**A search over crystals of space group R3m that contain oxygen for a given formation energy**

Using rev-vdW-DF2 in VASP, the formation energy of 8 crystals of space group R3m that contain oxygen is calculated one at a time until one comes to −1.57 eV/atom, within 0.03 eV/atom.

Here is the volume per atom of each candidate, as known from earlier calculations:

| candidate | volume per atom (Å³) |
|---|---|
| PbTiO3 | 12.468 |
| VPb3PO8 | 14.124 |
| Bi2TeO2 | 21.556 |
| MgSn3O4 | 17.447 |
| MgSnO3 | 13.952 |
| ZnGeO3 | 11.885 |
| MgSiO3 | 11.218 |
| MgGeO3 | 12.696 |

In earlier results for crystals of space group R3m that contain oxygen, the ones with a larger volume per atom were mostly also the ones with a higher formation energy, and that guided the order of the search.

The first candidate was MgSnO3, with a formation energy of −1.96 eV/atom. The result lies below the target. The next candidate was MgSn3O4, with a larger volume per atom of 17.447 Å³, and it gave −1.59 eV/atom. That matches the target of −1.57 eV/atom within the tolerance, so this is the crystal I was looking for. It took two runs to find it.